Searching crystals of space group R-3 for a given band gap

Among 12 crystals of space group R-3, I looked for one with a band gap of 3.624 eV, within 0.200 eV, calculating one at a time with HSE06 in VASP. All structures had been relaxed beforehand with PBEsol.

Below is the mean atomic mass of each candidate, which was known beforehand.

| candidate | mean atomic mass (u) |
|---|---|
| MnNiF6 | 28.45 |
| Li8ZrO6 | 16.18 |
| Ti3MnS6 | 39.09 |
| TiSn3O8 | 44.33 |
| MnGeO3 | 35.11 |
| MnCoF6 | 28.48 |
| La2MnNiO6 | 48.74 |
| Li8TiO6 | 13.29 |
| TiZnO3 | 32.25 |
| La2ZnNiO6 | 49.79 |
| Li8HfO6 | 22.00 |
| Na8HfO6 | 30.56 |

To choose, I relied on what earlier results show for crystals of space group R-3: where the mean atomic mass is higher, the band gap is mostly smaller. First up was Na8HfO6, with a result of 4.167 eV. The value was above the target. Going to a higher mean atomic mass meant MnGeO3, at 35.11 u, which gave 3.440 eV. That puts it within the tolerance, so I stopped the search with this crystal.